This brief searches 12 crystals that contain gadolinium for a formation energy of −2.839 eV/atom within 0.100 eV/atom. Candidates are calculated one by one with PBE in the unnamed code.

Earlier calculations give the following mean nearest-neighbour distance for each candidate.

| candidate | structure | mean nearest-neighbour distance (Å) |
|---|---|---|
| LaGdV2O6 | P4/mmm | 2.0897 |
| GdCuAs2 | P4/nmm | 2.6947 |
| GdTlTeSe | R3m | 3.0965 |
| EuGd2O3 | Imm2 | 2.3084 |
| GdErV2O8 | I-4m2 | 1.8233 |
| GdYAs2 | R-3m | 2.9254 |
| GdCdHgPt | F-43m | 3.0491 |
| GdGa3O6 | C2/m | 1.9208 |
| KGdIr2Se6 | P4/mmm | 2.6601 |
| GdScO3 | P-3m1 | 2.2279 |
| LaGdGe2Sn2 | Pmm2 | 2.8576 |
| GdLuIn2 | Heusler | 3.2516 |

Earlier results for crystals that contain gadolinium show that those with a larger mean nearest-neighbour distance mostly have a higher formation energy, which guides the choice. First comes EuGd2O3. Its formation energy is −2.715 eV/atom. Too high, so the search moves to a smaller mean nearest-neighbour distance and takes LaGdV2O6, with 2.0897 Å. The result is −2.786 eV/atom. This crystal is the one sought, and the search ends.